### Search over biaxial strain in the (100) plane for a chosen band gap of Ga2In4AsP5 (Pm)

I want to know at which biaxial strain in the (100) plane the band gap of Ga2In4AsP5 (Pm) reaches 1.024 eV, within 0.005 eV. I answer this with HSE06@PBE calculations in GPAW. Before these calculations I relaxed the structures with PBE. The available runs cover -2, -1, 0, +1 and +2 % and nothing in between.

Starting at 0 %, I obtain 1.001 eV.

Since the result is too low and one point gives no direction, I add a run at -2 %. It gives 1.039 eV.

The linear estimate from the last two points is -1.2 %. I take -1 % as the nearest available setting. It gives 1.025 eV.

This result meets the target within the tolerance, and three runs were enough.